For TaNbN (P31m), which share of Nb replaced by Zr gives a formation energy of -1.16 eV/atom, within 0.01 eV/atom? We answer this with calculations in Quantum ESPRESSO, using PBEsol. Only the settings 0, 33.3, 66.7 and 100 % are available for calculation.

We begin at 66.7 %, which gives -1.21 eV/atom. The value is too low. A single run cannot tell us in which direction to move, so we try 0 % next, which gives -1.10 eV/atom. Drawing a straight line through the last two results, we expect the target at about 36 %. The nearest setting we can use is 33.3 %. It gives -1.16 eV/atom. The value lies inside the tolerance, so the search finishes with three runs.